## Adjusting the biaxial strain in the (0001) plane to obtain a chosen strain normal to the plane for AlSb (wurtzite)

The aim of this part is to find the biaxial strain in the (0001) plane at which the strain normal to the plane of AlSb (wurtzite) reaches 0.523 %, to within 0.100 %, using MACE-MPA-0+D3(BJ) calculations in MACE. Only the settings -1.5, -0.75, +0.75 and +1.5 % were available for the runs.

At +1.5 %, the first calculation gives -1.062 %. It is known that a crystal that is stretched in a plane usually gets thinner across it. As the current value was too low, this pointed towards +0.75 %, and that run returned -0.552 %. The last two runs give a straight line that meets the target at roughly -0.83 %, and the run at the closest available setting, -0.75 %, gives 0.561 %. This is close enough to the target of 0.523 %, so the search ended after three runs.